I want to find the pressure at which MgO (rock salt) has a band gap of 4.97 eV, within 0.03 eV. For this I use PBE+D3(BJ) in VASP. For this question I work with the settings 0, 3, 6 and 12 GPa only, because those are the ones at which a run can be done.

I begin at 0 GPa, which gives 4.80 eV.

Since the first run sat at the edge of the range and fell short, I can only move in one direction. I take 3 GPa and obtain 4.98 eV.

The result lies within the tolerance of the target, so I am done after two runs.

Interpolated between the runs, the setting for exactly 4.97 eV comes to about 2.83 GPa.